### Finding the strain along [11-20] under uniaxial stress that gives ZrCo3B2 (P6/mmm) a chosen density

The aim is to find the strain along [11-20] under uniaxial stress at which the density of ZrCo3B2 (P6/mmm) reaches 8.02 g/cm³, within 0.01 g/cm³. Calculations with PBEsol in the unnamed plane-wave code are used to answer this. At settings other than -1, 0, +1 and +2 %, no runs could be done.

Starting at 0 % gives a value of 7.99 g/cm³.

Up to this point the value was too low. It is known that stretching a crystal usually lowers its density, so the search moved to -1 % and obtained 8.02 g/cm³. The result lies close enough to 8.02 g/cm³ to count as a match, and the search stopped here.